Searching over biaxial strain in the (0001) plane for a target minimum direct gap in SiC (P6_3mc)

Our question: at what biaxial strain in the (0001) plane does the minimum direct gap of SiC (P6_3mc) reach 4.304 eV, within 0.007 eV? We answer it with G0W0@PBE calculations in VASP. A note on structures. These were relaxed with PBEsol before the calculations here. The answer must come from the settings we can actually run. Those are -3.6, -2.4, -1.2 and 0 %, and only those.

We begin with a run at 0 %. It returns 4.327 eV. The first run sat at the edge of the available settings. Its result was too high, so every remaining candidate lies on one side. We try −1.2 % and get 4.291 eV. None of the settings gives a result within the tolerance. The target of 4.304 eV is bracketed by the neighbours −1.2 % and 0 %. Of these, −1.2 % comes closest, with 4.291 eV. If we join the two results by a straight line, the target sits at about −0.8 %.